# Finding a target density of states near the Fermi level among crystals that contain cobalt

Which of 11 crystals that contain cobalt has a density of states near the Fermi level of 0.912 states/eV per atom, within 0.030 states/eV per atom? To find out, the density of states near the Fermi level is calculated for one candidate at a time with PBE in SIESTA 5.4.2. It should be kept in mind that the geometries come from a prior relaxation with PBEsol. The mean atomic mass is already known for every candidate, and the table below lists it.

\begin{tabular}{lrr}
\hline
candidate & structure & mean atomic mass (u) \\
\hline
NbCo6W & P-6m2 & 78.8 \\
AlCo2Rh & Immm & 61.9 \\
Al7Co & P2/m & 31.0 \\
Co2NiPt & P3m1 & 92.9 \\
TaCo2Mo & Pmmm & 98.7 \\
CoNiSiGe & P2\_1 & 54.6 \\
ZrCo2 & cubic Laves & 69.7 \\
TaCoNiSi2 & I-4m2 & 70.9 \\
CoNiSi2 & P2\_1 & 43.4 \\
HfCoNiSi2 & I-4m2 & 70.5 \\
FeCoPd2 & Heusler & 81.9 \\
\hline
\end{tabular}

Earlier results for crystals that contain cobalt show that those with a higher mean atomic mass mostly have a higher density of states near the Fermi level as well. This trend guides the choice of which candidate to try next. We start with Co2NiPt, for which the calculation gives 0.858 states/eV per atom. Because the last value is too low, the next candidate should have a higher mean atomic mass. TaCo2Mo, at 98.7 u, is chosen and yields 0.901 states/eV per atom. This is within the tolerance around the target of 0.912 states/eV per atom, so the crystal sought has been found.